The aim is to identify, among 11 crystals of space group I4/m, one with a minimum direct gap of 2.590 eV (within 0.080 eV), calculating candidates one after another with r2SCAN in VASP. All crystal structures were relaxed beforehand with PBEsol.

The table that follows gives the mean atomic mass of each candidate, known in advance.

| candidate | mean atomic mass (u) |
|---|---|
| Ca2TiSnO6 | 34.27 |
| ZrSnPb2O6 | 72.03 |
| Zr4HfO10 | 46.89 |
| Ba2CaWS6 | 69.09 |
| Ca2LaTaO6 | 49.60 |
| Mg2ZrTiO6 | 28.37 |
| Sr2TiPbO6 | 52.63 |
| Lu2ScAlO6 | 51.79 |
| Y2ScAlO6 | 34.57 |
| Sr2ZrTiO6 | 41.03 |
| Ca2ZrTiO6 | 31.52 |

The choice of candidates was guided by earlier results for crystals of space group I4/m, in which those with a higher mean atomic mass mostly show a smaller minimum direct gap. For Sr2TiPbO6, the first candidate, the result is 2.151 eV. Since the value falls short, a candidate with a lower mean atomic mass comes next. That is Zr4HfO10 (46.89 u), which gives 4.235 eV. Next, Lu2ScAlO6 is chosen, since its mean atomic mass of 51.79 u lies nearest to 51.42 u, where a straight line through the last two results meets the target. It gives 4.161 eV. No crystal meeting the criterion was found. Taken together, the computed results and the search rule place the required mean atomic mass between 51.79 u and 52.63 u, and none of the candidates not yet computed lies in this window. The nearest value obtained was 2.151 eV, for Sr2TiPbO6.